**Target volume per atom of Hf2S (P6_3/mmc): search over share of Hf replaced by Zr**

The volume per atom of Hf2S (P6_3/mmc) is to reach 20.442 Å³, within 0.060 Å³, by choice of the share of Hf replaced by Zr. Runs use r2SCAN in VASP. The available settings are limited to 0, 37.5, 50, 87.5 and 100 %.

At 0 % the result is 19.250 Å³. Run one, at the limit of the range, gave too low a value, which leaves the settings on one side. Of these, 37.5 % is next and yields 19.684 Å³. Right direction, too short a step. The next run, at 50 %, gives 19.832 Å³.

Not far enough yet. A run further on, at 87.5 %, yields 20.271 Å³. The last step went the right way but not far enough. At 100 % the result is 20.428 Å³. This is within the tolerance. The search is complete after five runs.